**Matching a prescribed minimum direct gap within crystals of four elements**

Which of 10 crystals of four elements has a minimum direct gap of 2.3 eV, to within 0.1 eV? The minimum direct gap is obtained candidate by candidate from PBEsol calculations in VASP. From earlier calculations, the candidates have the following values of formation energy.

| candidate | structure | formation energy (eV/atom) |
|---|---|---|
| ZrHf2SnO8 | C2/m | −3.06 |
| Al3GaSbAs3 | Pmm2 | −0.30 |
| Ga3In3WO12 | R3 | −1.84 |
| CdCu2SiTe4 | Ama2 | −0.11 |
| SrTaSbO6 | F-43m | −2.46 |
| Li2NbVO6 | Amm2 | −2.42 |
| Hf2SiGeO8 | I-4 | −3.00 |
| MgHfAl2O6 | P4/mmm | −2.78 |
| CaZn2SeS2 | Imm2 | −1.07 |
| Mg3HgSeS3 | P3m1 | −1.05 |

The choice of candidates rests on a trend seen in earlier results for crystals of four elements, where a higher formation energy mostly comes with a smaller minimum direct gap. CaZn2SeS2 is taken first and gives 1.8 eV. A result below the target calls for a crystal with a lower formation energy. The next candidate, Ga3In3WO12 (−1.84 eV/atom), gives 2.3 eV. The result matches the target of 2.3 eV within the tolerance, so this is the crystal that was looked for.